This section looks for a crystal among 13 crystals that contain yttrium whose band gap is 3.805 eV, within 0.200 eV. Candidates are calculated one after another with PBEsol in Quantum ESPRESSO. Earlier calculations give the formation energy for every candidate, as listed here.

| candidate | structure | formation energy (eV/atom) |
|---|---|---|
| YFeNiSi2 | I-4m2 | −0.828 |
| Y2Se3 | P-3m1 | −1.776 |
| YAl2InO6 | Cm | −2.812 |
| YBi2ClO4 | P4/mmm | −2.093 |
| YSc4N5 | C2/m | −2.023 |
| Y2InN3 | Pmmm | −1.189 |
| Y2Al3In3N8 | R-3m | −0.753 |
| YAl2Ga2InN6 | C2 | −0.881 |
| Y3ScO6 | R3 | −3.619 |
| Na2YAgBr6 | Fm-3m | −1.427 |
| YHfCu2Si4 | P4mm | −0.509 |
| YSc2InN4 | Pmmm | −1.422 |
| YScTi2O7 | C2 | −3.398 |

Earlier results for crystals that contain yttrium show that those with a higher formation energy mostly have a smaller band gap. This guides the choice of candidates. For YSc2InN4, the first candidate, the result is 0.629 eV. That is too low, so a crystal with a lower formation energy comes next: Y3ScO6, with −3.619 eV/atom. It gives 4.551 eV. Following a straight line through the previous two results, a formation energy of about −3.201 eV/atom should hit the target. The candidate nearest to that is YScTi2O7 (−3.398 eV/atom), giving 3.773 eV. With this result, the search has found its crystal.